To find the pressure that gives La2WMoN6 (Pmm2) a volume per atom of 13.34 Å³ (within 0.07 Å³), we ran a series of PBE calculations in VASP. Only the settings 0, 2.5, 5 and 10 GPa can be used here, so any value in between has to be judged from these runs.

At 0 GPa, the result is 13.91 Å³.

The current value is too high, and pressure lowers the volume per atom. This points to 2.5 GPa as the next setting. The run gives 13.30 Å³.

This falls inside the tolerance, so no further runs are needed. In total the search took two runs.